## Band gap among crystals that contain magnesium

The target is a band gap of 1.0 eV, within 0.2 eV. The candidates are 10 crystals that contain magnesium. They are calculated one after the other with PBE+D3(BJ) in Quantum ESPRESSO. We start from earlier calculations of the formation energy. The table gives it for every candidate.

| candidate | structure | formation energy (eV/atom) |
|---|---|---|
| Mg2Br3Cl | P2/m | −1.806 |
| MgAl2Se2S2 | R-3m | −1.134 |
| MgIn3 | I4/mmm | −0.051 |
| MgZnS10 | C2/m | −0.203 |
| K2MgF4 | I4/mmm | −3.204 |
| CaMgCl4 | C2/m | −2.261 |
| MgHgS10 | C2/m | −0.126 |
| Mg3CuCl8 | P2/m | −1.624 |
| Mg2SiSe6S | R3 | −0.535 |
| MgSe3N | R-3 | −0.050 |

Earlier work on crystals that contain magnesium links formation energy to band gap. A higher formation energy mostly comes with a smaller band gap. The choice of candidates follows this. The search begins with MgSe3N. The result is 0.0 eV. Too low. Next comes Mg2SiSe6S, whose formation energy is lower at −0.535 eV/atom. Its result is 0.9 eV. Its result lies within the tolerance of the target value, 1.0 eV. This crystal is the one sought.